To find the biaxial strain in the (100) plane at which the mean nearest-neighbour distance of CsPbBrCl2 (P4/mmm) comes to 3.0863 Å (within 0.0030 Å), I ran PBE calculations in GPAW. As for the grid, it covers -2.4, -1.2, 0, +1.2 and +2.4 % and nothing in between, since no other settings could be run.

At -1.2 %, the first calculation comes out at 3.1072 Å.

So far the result is too high, and stretching a crystal usually moves its atoms apart. That points to -2.4 %, and running it gave 3.0857 Å.

Close enough: the result is within tolerance, and two runs were needed in total.